Among 10 crystals that contain lead, which one has a formation energy equal to −1.0066 eV/atom, to within 0.0800 eV/atom? We answer this by calculating the formation energy of candidates in turn, using PBEsol in VASP. The table below gives the mean nearest-neighbour distance of each candidate, taken from earlier calculations.

\begin{tabular}{lrr}
\hline
candidate & structure & mean nearest-neighbour distance (Å) \\
\hline
BaHf2PbS6 & P4/mmm & 2.658 \\
TlPbBrCl2 & Pmma & 2.942 \\
CdPbTe2 & Pmn2\_1 & 3.022 \\
Ti2Pb3O7 & I4/mmm & 2.120 \\
Cs3SnPb2Br9 & P-3m1 & 3.146 \\
Ca2Pb & antifluorite & 3.260 \\
ZnPb4Te5 & C2/m & 3.039 \\
ZrHfPb2O6 & Pm & 2.096 \\
TaFePb2O6 & C2/m & 2.110 \\
AgAu3Pb4 & R3m & 2.913 \\
\hline
\end{tabular}

For crystals that contain lead, earlier results indicate that the formation energy is mostly higher where the mean nearest-neighbour distance is larger. We let this steer the search.

For the first candidate, ZrHfPb2O6, we obtain a formation energy of −2.6125 eV/atom. The target has not been reached, and so the next choice is TlPbBrCl2, with a larger mean nearest-neighbour distance (2.942 Å). This gives −0.9788 eV/atom. So this is the crystal we were seeking, and no further candidates need be examined.